Searching sheets that contain indium for a given ionisation energy

Among 8 sheets that contain indium, we are looking for one with an ionisation energy of 6.282 eV, within 0.030 eV. We compute the ionisation energy for one crystal after another, using r2SCAN+rVV10 in the unnamed code. Here is the band gap for each candidate, known from earlier calculations:

| candidate | form | band gap (eV) |
|---|---|---|
| Cr2InFeI4O4 | single layer | 0.3 |
| InSe | single layer | 2.1 |
| In2SeS | 2 layers | 1.7 |
| ScInTe3 | 2 layers | 0.8 |
| InTe | single layer | 2.0 |
| GaIn5Te6 | single layer | 1.9 |
| In2Se3 | single layer | 1.7 |
| Li3Ga2InS6 | single layer | 2.9 |

For sheets that contain indium, earlier results suggest that a larger band gap mostly goes with a higher ionisation energy. That tells us which candidate to try.

Starting with Cr2InFeI4O4, the ionisation energy is 5.390 eV. With the value below the target, In2Se3 is tried next for its larger band gap of 1.7 eV. The result is 5.711 eV. This is below the target. The next crystal is InSe, whose band gap of 2.1 eV is larger. It gives 6.270 eV. So this crystal is the one we wanted, and we are done.